The task is to find which of 9 crystals that contain boron has a c-axis Drude plasma energy of 4.6 eV, within 0.2 eV. The c-axis Drude plasma energy is calculated one candidate at a time with PBE in Quantum ESPRESSO. Here is the volume per atom of each candidate, taken from earlier calculations:

| candidate | volume per atom (Å³) |
|---|---|
| MgB2 | 9.604 |
| NbB2 | 9.265 |
| TaB2 | 9.207 |
| VB2 | 7.831 |
| YB2 | 12.087 |
| ZrB2 | 10.273 |
| CrB2 | 7.668 |
| AlB2 | 8.570 |
| HfB2 | 9.970 |

Among crystals that contain boron, a larger volume per atom has mostly gone with a lower c-axis Drude plasma energy in earlier results. I used that to guide the choice. The search begins with VB2. Its c-axis Drude plasma energy is 6.6 eV. That is too high, so the next candidate should have a larger volume per atom: TaB2, with a volume per atom of 9.207 Å³. It gives 9.3 eV. The result for TaB2 moved away from the target, against the rule of thumb, so the volume per atom is not all that counts. The search goes on. Since the value is too high, the next candidate is YB2, with a larger volume per atom of 12.087 Å³. Its result is 4.8 eV. This is close enough to the target of 4.6 eV, so the search ends here, after three runs.